The biaxial strain in the (0001) plane at which the volume per atom of InFeO3 (P6_3/mmc) reaches 11.045 Å³, within 0.020 Å³, was determined by calculations with PBEsol in VASP 6.6.1. The settings at which runs are possible are limited to -3, -2, -1 and 0 %.

The first run, at 0 %, gave 11.180 Å³. It is known that stretching a crystal usually gives it more volume. With the current value too high, the search was therefore moved to −1 %, where 11.057 Å³ was found. The target of 11.045 Å³ is met within the tolerance, so no further runs were needed.